Calculations with LDA, carried out in VASP for one candidate after another, are used to find which of 9 films that contain gallium has an ionisation energy of 5.107 eV within 0.060 eV. Relaxation of the crystal structures had been carried out with PBE before the present calculations. Values of the band gap, known from earlier calculations, are available for all candidates and are gathered below.

\begin{tabular}{lrrr}
\hline
candidate & crystal structure & film & band gap (eV) \\
\hline
Ga2O3(001) & C2/m & 11.4 Å & 0.906 \\
GaAlSb2(11-20) & R3m & 4.4 Å & 1.108 \\
AlGa2As3(100) & I-4m2 & 10.2 Å & 0.757 \\
GaAs(110) & zinc blende & 22.4 Å & 0.410 \\
GaInN2(010) & Pmc2\_1 & 11.8 Å & 0.461 \\
GaN(110) & zinc blende & 8.0 Å & 1.350 \\
AlGaAsN(11-20) & P3m1 & 7.2 Å & 0.425 \\
LiGaSe2(11-20) & R3m & 4.1 Å & 2.447 \\
GaIn2SbAs2(11-20) & P3m1 & 6.6 Å & 0.336 \\
\hline
\end{tabular}

In the search that follows, one guide is the trend seen earlier for films that contain gallium: where the band gap is larger, the ionisation energy is mostly higher as well.

For GaN(110), the first candidate, the calculation gives 6.049 eV. With the last value too high, GaInN2(010) is taken next, as its band gap (0.461 eV) is smaller. The calculation yields 5.463 eV. Being too high, the value points to a smaller band gap. Accordingly, GaIn2SbAs2(11-20) (0.336 eV) is calculated next, giving 5.038 eV. Since the value falls short of the target, the search moves to GaAs(110), whose band gap of 0.410 eV is larger. Its result is 5.080 eV. Since this falls within the tolerance, the search is complete and this crystal is the answer.